The task was to find the pressure at which the lattice parameter c of MoTe2O9 (P4/mmm) reached 11.32 Å, within 0.01 Å. This was answered with calculations using PBE in VASP. Runs could be carried out only at 0, 2.5, 5 and 7.5 GPa.

We started at 0 GPa, which gave 11.48 Å. Because pressure usually shortens the lattice parameters, a value that was too high pointed towards 2.5 GPa. The run at 2.5 GPa gave 11.43 Å. From the last two runs, a linear estimate placed the target near 8.0 GPa. We used the closest available setting, 7.5 GPa, and obtained 11.32 Å. This was close enough to the target, and we stopped the search at that point.